Which of 12 crystals of space group Cm has a mean nearest-neighbour distance of 1.850 Å within 0.030 Å? Mean nearest-neighbour distance is calculated one candidate at a time with SevenNet-l3i5 in SevenNet.

The candidates with their known mean atomic mass:

```
candidate    mean atomic mass (u)
GdGa2InO6                      51
TiTa2CN2                       75
Si4Ge3SnC2                     47
Sc2HfSiO7                      37
Hf6Co3NiSi6                    92
GaAl3As4                       56
ZrHfSi2O8                      38
Nb2O5                          38
MgHg7O8                        97
Zn2CdHg3Te6                   134
TaV3B4                         47
CaZn3O4                        38
```

Earlier results for crystals of space group Cm show that a higher mean atomic mass mostly goes with a larger mean nearest-neighbour distance. This guides the choice of candidates.

1. GaAl3As4 first. Its mean nearest-neighbour distance comes out as 2.479 Å.
2. Above the target, so a lower mean atomic mass is tried next. Sc2HfSiO7, at 37 u, gives 1.835 Å.

Match found after two runs: this crystal meets 1.850 Å within tolerance.